Screening crystals of space group P3m1 that contain antimony by elastic constant C44

The question was which of 12 crystals of space group P3m1 that contain antimony reaches an elastic constant C44 of 20.06 GPa within 0.30 GPa, and we answered it by calculating one candidate at a time with PET-MAD-S 1.6+D3(BJ) in UPET 0.3.1. For each candidate the formation energy is already known from earlier calculations:

```
candidate  formation energy (eV/atom)
Mg3SbP                          -0.61
In3SbAsP                        -0.27
Bi5SbTe6                        -0.22
Ga3SbAsP                        -0.34
AlGa2Sb3                        -0.22
AlInSbAs                        -0.31
Ga7InSb8                        -0.19
GaIn2SbP2                       -0.28
Sb2Te2S                         -0.19
Al3Sb2As                        -0.31
GaInSb2                         -0.18
Ga2InSb3                        -0.18
```

Earlier results for crystals of space group P3m1 that contain antimony show that those with a higher formation energy mostly have a lower elastic constant C44, which guides the choice among these candidates.

1. The search began with In3SbAsP, with a result of 21.75 GPa.
2. The value is above the target, and the next candidate therefore has a higher formation energy. For Bi5SbTe6, with -0.22 eV/atom, the result is 22.26 GPa.
3. The outcome for Bi5SbTe6 runs against the rule of thumb, showing that the formation energy does not account for everything. The search continued. Since the result is too high, we chose GaInSb2, whose formation energy is higher at -0.18 eV/atom, and obtained 20.24 GPa.

The target, 20.06 GPa, is thus matched within the tolerance, and the search ends with this crystal after three runs.